### Finding the strain along [110] under uniaxial stress that gives Pt2Si (I4/mmm) the Fermi velocity I want

The aim is to locate the strain along [110] under uniaxial stress for which the Fermi velocity of Pt2Si (I4/mmm) comes to 11.019 ×10⁵ m/s within 0.080 ×10⁵ m/s, using PBEsol in the unnamed code. Runs are only possible at -2, -1, 0, +1 and +2 %, so the answer has to come from one of those settings.

Starting at 0 %, the calculation yields 10.483 ×10⁵ m/s. The result lies below the target, and a second run at -1 % is needed to see which way the value moves. It comes out at 10.833 ×10⁵ m/s. From a straight line through the last two runs, the target should be met at around -1.5 %. The closest setting is -2 %, and it gives 11.034 ×10⁵ m/s. So -2 % is the answer, giving 11.034 ×10⁵ m/s, and the search needed three runs.